The elastic constant C33 of crystals that contain indium: selection of a crystal with the wanted value

Sought is the crystal among 12 crystals that contain indium with an elastic constant C33 of 53 GPa, within 10 GPa. The elastic constant C33 is calculated one candidate at a time with PET-MAD-S 1.6 in UPET. Values of volume per atom already calculated for the candidates are collected in the following table.

| candidate | structure | volume per atom (Å³) |
|---|---|---|
| MgIn | R-3m | 22.7 |
| In3AgSb2Te2 | P-4m2 | 34.5 |
| GaIn4As2N3 | R3m | 19.1 |
| Al2In4As3N3 | P3m1 | 19.6 |
| Ca4InBi | P4mm | 33.6 |
| GaIn2AsP2 | P-3m1 | 20.1 |
| Ba2TaInO6 | P4/mmm | 14.4 |
| Al5InN6 | P4/mmm | 9.2 |
| Al2In4As5P | P3m1 | 26.1 |
| Sc2InN3 | I4/mmm | 11.8 |
| InCuAuSn | P3m1 | 20.5 |
| V3InCu3Pd | P4mm | 13.8 |

Earlier results for crystals that contain indium show that those with a larger volume per atom mostly have a lower elastic constant C33. This is used to guide the choice of candidates.

For GaIn4As2N3, the first candidate, the elastic constant C33 comes out as 186 GPa.

Too high. A larger volume per atom is chosen next, that of Ca4InBi (33.6 Å³), which yields 67 GPa.

This is too high, so a crystal with a larger volume per atom is taken next: In3AgSb2Te2, with 34.5 Å³. It gives 53 GPa.

The search among the crystals ends here, since this one fulfils the condition.